Strain along [111] under uniaxial stress as a control on the volume per atom of BaPtP (P2_13)

Which strain along [111] under uniaxial stress gives BaPtP (P2_13) a volume per atom of 23.188 Å³, within 0.030 Å³, is the question here, and calculations with PBEsol in VASP settle it. Only the settings -3, -1.5, 0, +1.5 and +3 % enter the calculations, so the answer must come from among them.

Starting at +1.5 %, we find 23.043 Å³. The value so far is too low. Since stretching a crystal usually gives it more volume, the search moves to +3 %, which gives 23.184 Å³. With this result inside the tolerance, the search concludes.